**Adjusting pressure in Rh (fcc) until the mean nearest-neighbour distance matches the target**

Goal: a mean nearest-neighbour distance of 2.686 Å for Rh (fcc), within 0.002 Å, by tuning the pressure. Calculations: GFN1-xTB in tblite. My runs have to be done at one of 0, 4, 8 and 12 GPa.

I started at 4 GPa and got 2.702 Å. The current value is too high, and pressure usually brings the atoms closer together. That points me to 8 GPa, which came out at 2.685 Å. Good enough: the result is within tolerance, and I made two runs in total.